The effective hole mass of 12 crystals of space group R3m is computed candidate by candidate at the WC level in SIESTA until a value of 0.20 mₑ within 0.03 mₑ is obtained. Prior to these calculations, all structures were relaxed with PBEsol.

Below, the candidates are given with the minimum direct gap known from earlier calculations.

| candidate | minimum direct gap (eV) |
|---|---|
| GaIn4P5 | 0.547 |
| ScB4N5 | 2.105 |
| AlB4N5 | 3.779 |
| Y2ScInN4 | 1.428 |
| Si4GeC5 | 2.614 |
| ZnBe3Se2S2 | 2.990 |
| Al4GaAs2P3 | 1.744 |
| MgCd4Te2Se3 | 0.404 |
| MgAlInO4 | 2.746 |
| AlGaO3 | 2.643 |
| Ga5As4P | 0.721 |
| AlGa4AsP4 | 1.376 |

In previous results for crystals of space group R3m, the minimum direct gap and the effective hole mass tend to rise together, so a larger minimum direct gap is taken to indicate a larger effective hole mass when candidates are selected.

1. The first candidate, ScB4N5, yields an effective hole mass of 0.76 mₑ.
2. As the result is too high, AlGa4AsP4 is calculated next, its minimum direct gap of 1.376 eV being smaller. It yields 0.22 mₑ.

The target of 0.20 mₑ is thus met by this crystal, and no further candidates were examined.